The aim is to establish the strain along [111] under uniaxial stress for which the volume per atom of RuS2 (Pa-3) lies within 0.010 Å³ of 14.278 Å³. To this end, runs at several settings were made with PET-OMAD-S in UPET. Calculations can be performed only at the following settings: -4.5, -3, -1.5 and 0 %.

The initial run is made at 0 %. It gives 14.466 Å³.

The next run uses -1.5 % and gives 14.368 Å³. This setting was chosen because the value so far was too high, and stretching a crystal usually gives it more volume.

According to a straight line through the last two points, the target lies at about -2.9 %. Of the available settings, -3 % is nearest. It yields 14.275 Å³.

The deviation from the target is within the tolerance, and the search ends here.